## Finding the pressure that gives Li4MgGeO4 (C2/m) a chosen lattice parameter b

This section determines the pressure that brings the lattice parameter b of Li4MgGeO4 (C2/m) to 2.9849 Å within 0.0070 Å. The calculations use PBEsol in SIESTA. We can run the calculation only at 0, 2.5, 5 and 7.5 GPa.

The first run, at 0 GPa, gives 3.0313 Å. So far the value is too high. Given that pressure usually shortens the lattice parameters, the search turns to 5 GPa, where the calculation yields 2.9392 Å.

A straight line through the last two runs reaches the target at about 2.5 GPa. The nearest available setting is 2.5 GPa, and it gives 2.9824 Å. The result is close enough to the target of 2.9849 Å, so no further run is needed.